### Choosing among films that contain germanium to match a set ionisation energy

We want to find, among 14 films that contain germanium, one with an ionisation energy of 5.590 eV, give or take 0.100 eV. Candidates are calculated one after another with LAK in VASP 6.6.1. Before these calculations, all structures had been relaxed using PBEsol. We already have the band gaps of all the candidates from earlier work:

| candidate | crystal structure | film | band gap (eV) |
|---|---|---|---|
| Ge3Sn3Se4O8(001) | – | 8 Å, Se at the surface | 0.5 |
| Mg2Ge3O8(100) | – | 10 Å, Mg at the surface | 4.0 |
| TiGe2O6(001) | C2 | 17.3 Å | 4.3 |
| InAgGe2O6(11-20) | R-3 | 10.4 Å | 1.7 |
| Ge4Br(0001) | – | 13 Å, H-capped, Br at the surface | 0.7 |
| SiGeO4(100) | Pmn2_1 | 8.3 Å | 1.9 |
| Ge4Cl(0001) | – | 13 Å, H-capped, Cl at the surface | 0.8 |
| GeS(11-20) | R3m | 22.6 Å | 0.7 |
| Al2SiGeO7(010) | Cm | 11.8 Å | 3.7 |
| Si2GeN4(010) | P2_1/m | 7.4 Å | 1.5 |
| Ge4F(0001) | – | 13 Å, H-capped, F at the surface | 0.7 |
| Ge2SnS3(11-20) | P3m1 | 5.8 Å | 0.6 |
| ZnGeN2(010) | Pna2_1 | 12.8 Å | 2.2 |
| SiGe(110) | zinc blende | 21.5 Å, H-capped | 1.3 |

Earlier results for films that contain germanium show that those with a larger band gap mostly have a higher ionisation energy, which guides the choice.

We start with Al2SiGeO7(010), which gives 7.530 eV.

Since the value is too high, a crystal with a smaller band gap comes next. That is Si2GeN4(010), at 1.5 eV, and it yields 6.072 eV.

From a straight line through the last two results, the band gap we want is about 0.8 eV. The nearest remaining candidate is Ge4Cl(0001) (0.8 eV), giving 6.147 eV.

Contrary to the rule of thumb, Ge4Cl(0001) takes us further from the target. The band gap evidently does not decide everything, and we carry on. Since the value is too high, a crystal with a smaller band gap comes next. That is Ge3Sn3Se4O8(001), at 0.5 eV, and it yields 5.632 eV.

The result meets the target of 5.590 eV, so this is the crystal we wanted.